Search among crystals that contain tantalum for a specified elastic constant C11

For 14 crystals that contain tantalum, the task is to find one whose elastic constant C11 equals 554.7 GPa within 10.0 GPa, by calculating the elastic constant C11 of single candidates in UPET with PET-MAD-S 1.6.

The formation energy of each candidate is known from earlier calculations and is listed below.

| candidate | structure | formation energy (eV/atom) |
|---|---|---|
| TiTaNbC3 | I4mm | -0.860 |
| TaSi8SnC10 | R3m | -0.102 |
| TaN | WC type | -1.343 |
| Ta3Al3C5 | P6_3/mmc | -0.440 |
| TiTaAlRu | P4mm | -0.372 |
| TaV2N3 | R32 | -1.382 |
| TaGe2 | P6_222 | -0.191 |
| Ta2CS | P6_3/mmc | -0.889 |
| TaVC2 | P-6 | -0.151 |
| Ta7Ir | Pm-3 | -0.241 |
| Zr2Ta3C5 | I4/mmm | -0.855 |
| TaPdGe | P4/nmm | -0.277 |
| Ta2NbW5 | I4/mmm | -0.066 |
| Ta2NbCN2 | P-6m2 | -1.071 |

Earlier results for crystals that contain tantalum show that those with a higher formation energy mostly have a lower elastic constant C11. This is used to guide the choice of candidates.

1. The search begins with Ta2CS, giving 303.9 GPa.
2. To bring the value up, the next pick had a lower formation energy. It was TaV2N3, whose formation energy was -1.382 eV/atom, and the result was 609.9 GPa.
3. A straight line through the last two results put the target at a formation energy of about -1.293 eV/atom. Of the remaining candidates, TaN came nearest (-1.343 eV/atom) and gave 549.1 GPa.

A suitable crystal has been found in TaN, with 549.1 GPa, after three runs in total.